To find where the volume per atom of MoC (WC type) equals 9.88 Å³ within 0.02 Å³, we vary the pressure and calculate each setting with r2SCAN in the unnamed code. We compute this quantity only at 0, 5, 10, 15 and 20 GPa.

We start at 0 GPa and obtain 10.34 Å³. The value so far is too high. Since pressure lowers the volume per atom, the next run uses 5 GPa, which gives 10.20 Å³. Drawing a straight line through the two latest results places the target at about 16.4 GPa. At the nearest setting, 15 GPa, we find 9.95 Å³. From a linear estimate, the target lies at about 17.8 GPa. The nearest setting we can use is 20 GPa, and it yields 9.83 Å³. No setting meets the tolerance. The target of 9.88 Å³ lies between the results for the neighbouring settings 15 GPa and 20 GPa, but neither falls close enough. The closest is 20 GPa, with 9.83 Å³, and a straight line between the two results reaches the target at about 17.9 GPa.